# Search among crystals that contain bismuth for a specified mean nearest-neighbour distance

This entry records the search for a crystal, among 12 crystals that contain bismuth, with a mean nearest-neighbour distance of 2.8620 Å, within 0.0300 Å. The mean nearest-neighbour distance is calculated with PET-OMat-S in UPET, one candidate at a time. The mean atomic mass of each candidate is already known and is listed below.

| candidate | structure | mean atomic mass (u) |
|---|---|---|
| InNi2BiSb2 | R3m | 114.1 |
| Ge2BiSbTeSe4 | Cm | 102.2 |
| RbBiTe2 | P6_3/mmc | 137.4 |
| In2Cu2Bi | P3m1 | 113.1 |
| Pt4BiSb7 | R3 | 153.5 |
| InCu4Bi | F-43m | 96.3 |
| MgNiBi | half-Heusler | 97.3 |
| KSn2BiO6 | P4/mmm | 58.1 |
| TiCoBi | half-Heusler | 105.3 |
| Ti4Al2BiSb | Pmm2 | 72.0 |
| Cs2AgBi | Cmcm | 145.7 |
| MnCrBi2 | P-3m1 | 131.2 |

Among crystals that contain bismuth, earlier results indicate that a higher mean atomic mass mostly goes with a larger mean nearest-neighbour distance. The choice of candidates follows this trend.

1. Ge2BiSbTeSe4 is taken as the starting candidate, and its mean nearest-neighbour distance is found to be 2.6636 Å.
2. Too low. The search turns to InNi2BiSb2, whose mean atomic mass of 114.1 u is higher, and finds 2.7031 Å.
3. This lies below the target. With its higher mean atomic mass of 131.2 u, MnCrBi2 is calculated next and gives 2.8683 Å.

This crystal therefore meets the target of 2.8620 Å within the tolerance and is the one sought.